Target: a work function of 4.86 eV, within 0.04 eV. Candidates: 13 films that contain cobalt. Method: LDA in CP2K, one calculation per candidate.

The table below shows each candidate's mean nearest-neighbour distance, as found in earlier calculations.

\begin{tabular}{lrrr}
\hline
candidate & crystal structure & film & mean nearest-neighbour distance (Å) \\
\hline
ScCo2Sn3(101) & – & 8 Å, Sc at the surface & 2.5260 \\
CoNi2Si6(100) & Immm & 7.6 Å & 2.2828 \\
Co2Sn3Bi(101) & – & 8 Å, Bi at the surface & 2.5816 \\
CoSn(10-10) & P6/mmm & 15.1 Å & 2.5269 \\
ZrCo2Si2(100) & I4/mmm & 3.7 Å & 2.2860 \\
La2Al6CoCu(100) & – & 8 Å, Co at the surface & 2.5267 \\
CoNi3Si2(010) & P2\_1/m & 7.3 Å & 2.2560 \\
VCoSi(110) & – & 12 Å, Si at the surface & 2.2506 \\
CoNiSi4(110) & I4\_1/amd & 7.6 Å & 2.2769 \\
LaCoSi(100) & – & 8 Å, Si at the surface & 2.4295 \\
CoSi2(11-20) & CdI2 type & 5.6 Å & 2.2043 \\
ZnCo2Ge(110) & Heusler & 8.0 Å & 2.3823 \\
CoGe(001) & P2\_13 & 4.6 Å & 2.2867 \\
\hline
\end{tabular}

Earlier results for films that contain cobalt show that those with a larger mean nearest-neighbour distance mostly have a smaller work function, which helps guide the choice.

For the first candidate, La2Al6CoCu(100), the calculated work function is 4.01 eV. Too low, so the next pick has a smaller mean nearest-neighbour distance. That is CoGe(001), at 2.2867 Å, and it comes out at 4.58 eV. Since the value falls short, we turn to VCoSi(110), with a smaller mean nearest-neighbour distance of 2.2506 Å. The result is 4.61 eV. The result is below the target. Moving to a smaller mean nearest-neighbour distance, we try CoSi2(11-20) (2.2043 Å), which gives 4.85 eV. That is a match, which ends the search after four runs.